At which pressure does the volume per atom of ZrTiPd2Sn2 (P-4m2) reach 20.0 Å³, within 0.1 Å³? You answer this with PBE calculations in VASP. For this task, you pick your runs from 0, 2, 4 and 6 GPa and from nothing else.

The first run, at 0 GPa, gives 20.9 Å³. The current value is too high. From physics we know that pressure lowers the volume per atom, so 2 GPa is the sensible next choice. It yields 20.6 Å³. Drawing a straight line through the last two results puts the target near 6.0 GPa. The run at 6 GPa, the nearest setting, gives 20.0 Å³. The value is within the tolerance, and the search ends after three runs.